## Searching among crystals that contain sulfur for a given formation energy

Our task is to find, among 11 crystals that contain sulfur, a crystal whose formation energy is −0.40 eV/atom, within 0.05 eV/atom. Each candidate is calculated in turn with r2SCAN, using GPAW.

Each candidate's mean atomic mass is already available. The table below collects these values.

```
candidate   structure  mean atomic mass (u)
Li5PS4Cl2        Amm2                 22.07
ZnAu2SiS4       I-42m                 76.96
NaCu4S4         P-3m1                 45.05
KAgGeS3          P2_1                 52.63
SiGeS2O2           C2                 32.81
GaSbTeS2         Imm2                 76.64
ScAs2S4I       P4/mmm                 56.24
Ag5PS4Cl2        Amm2                 64.12
Zn3CdTe2S2       P3m1                 78.48
LuScS3           Pnma                 63.22
Ge4TeSeS2       I-4m2                 70.15
```

Among crystals that contain sulfur, a higher mean atomic mass has mostly gone together with a higher formation energy in earlier results, and this guides our choice. The first candidate is GaSbTeS2, and its formation energy comes out as −0.24 eV/atom. Too high, then, and so the next candidate should have a lower mean atomic mass. We take Ge4TeSeS2 (70.15 u) and find −0.07 eV/atom. For Ge4TeSeS2, the result went the wrong way despite the rule of thumb. Clearly the mean atomic mass does not decide everything, and the search goes on. Since we are above the target, we choose a crystal with a lower mean atomic mass. LuScS3, at 63.22 u, gives −2.17 eV/atom. A straight line through the last two results puts the target at a mean atomic mass of about 69.06 u. Among the crystals left, Ag5PS4Cl2 comes nearest, with 64.12 u, and it gives −0.40 eV/atom. This is the crystal we were looking for, and the search ends here after four runs.